Goal: among 11 crystals that contain scandium, find one with a band gap of 0.839 eV, within 0.100 eV. Band gap is calculated one candidate at a time with LDA in CP2K 2026.2.

For each candidate, mean nearest-neighbour distance is already known from earlier calculations:

```
candidate	structure	mean nearest-neighbour distance (Å)
Sc4CN3	Pm-3m	2.236
Sc2O3	C2/m	2.008
Sc2BN3	P-3m1	2.049
Sc2O3	R-3	2.033
ScGa5N6	P3m1	1.952
ScInGe2Sb2Te8	R3m	2.899
Sc2AlN3	I-4m2	1.993
ScAlIn2N4	Pm	1.991
Sc2InN3	I-4m2	2.087
ScAlBi2O6	R3	2.003
Sc2Ge2O5	P-3m1	2.164
```

The choice follows a trend seen before in crystals that contain scandium. A larger mean nearest-neighbour distance there mostly means a smaller band gap. The first crystal calculated is ScInGe2Sb2Te8, with a band gap of 0.000 eV. This lies below the target. A crystal with a smaller mean nearest-neighbour distance is tried next: Sc4CN3, at 2.236 Å. The result is 0.000 eV. Result too low. Next candidate Sc2InN3, mean nearest-neighbour distance 2.087 Å, smaller than before. Result 1.981 eV. The last two points, joined by a straight line, reach the target at mean nearest-neighbour distance ≈ 2.173 Å. Next Sc2Ge2O5 (2.164 Å): 0.880 eV. This crystal meets the target within tolerance. The search stops here.